The band gap of Rb2S (antifluorite) should come to 2.00 eV, within 0.01 eV. I searched for the biaxial strain in the (110) plane that does this, using PBEsol in GPAW. Keep in mind that the settings are limited to -1.2, 0, +1.2 and +2.4 %.

The first run, at -1.2 %, gave 2.02 eV.

The value from the first run was too high, and that run already used an extreme setting. So the search can only go one way. 0 % comes next and gives 2.00 eV. This lies within the tolerance of the target. The search took two runs.